We now seek, among 11 tin-doped crystals, a crystal with a maximum gap near the Fermi level of 1.188 eV, allowing 0.100 eV. The maximum gap near the Fermi level is obtained with r2SCAN+D3(BJ)-ATM in the unnamed code for one candidate after another. The following table gives, for each candidate, the distance to the site's neighbours obtained in earlier calculations.

```
candidate   crystal structure                      defect  mean distance to neighbours (Å)
Mg2GeO4                spinel  Sn-doped, cell of 56 atoms                            1.953
LiNbO3                    R-3  Sn-doped, cell of 40 atoms                            2.068
Zn2PN3                 Cmc2_1  Sn-doped, cell of 36 atoms                            2.007
ZrO2                 P4_2/nmc  Sn-doped, cell of 48 atoms                            2.014
Mg2TaN3                  C2/m  Sn-doped, cell of 36 atoms                            2.179
BeTe              zinc blende  Sn-doped, cell of 54 atoms                            2.497
Si5GeC4                   I-4  Sn-doped, cell of 40 atoms                            2.161
LaTaO4                 Cmc2_1  Sn-doped, cell of 24 atoms                            2.047
YAlO3                    Pnma  Sn-doped, cell of 40 atoms                            2.143
AlCu2BS4                  I-4  Sn-doped, cell of 32 atoms                            2.538
Ga4GeSb2Se              I-42m  Sn-doped, cell of 40 atoms                            2.578
```

Among tin-doped crystals, a larger distance to the site's neighbours has mostly gone together with a smaller maximum gap near the Fermi level in earlier results, and the search makes use of this.

We begin with Sn-doped Mg2GeO4 and obtain 3.908 eV. Since the value is too high, the next candidate is Sn-doped BeTe, with a larger distance to the site's neighbours of 2.497 Å. Its result is 1.250 eV. This crystal satisfies the search, which ends here after two runs.